The question is which of 8 crystals that contain lanthanum has a band gap of 2.2 eV, within 0.1 eV. The band gap is calculated with SCAN in VASP 6.6.1, for one candidate at a time. The geometry of each crystal was relaxed beforehand, using PBEsol. The following table gives the mean atomic mass of every candidate. This property is known in advance.

| candidate | structure | mean atomic mass (u) |
|---|---|---|
| RbLaHf2S6 | P4/mmm | 77 |
| KLaSn2O6 | P4/mmm | 51 |
| LaRu3Si2 | P6/mmm | 83 |
| La2ScAlO6 | Fm-3m | 45 |
| KLaTiO4 | P4/nmm | 41 |
| RbLaTi2S6 | P4/mmm | 51 |
| La2FeSiO6 | P4/mmm | 46 |
| LaNbSi2O8 | I-4m2 | 35 |

For crystals that contain lanthanum, a higher mean atomic mass mostly goes with a smaller band gap. The search uses this as a guide. The first calculation is for LaRu3Si2. Its band gap is 0.0 eV. Since this is too low, KLaSn2O6 is chosen next. Its mean atomic mass, 51 u, is lower. It gives 2.1 eV. So this crystal meets the target of 2.2 eV. The search stops.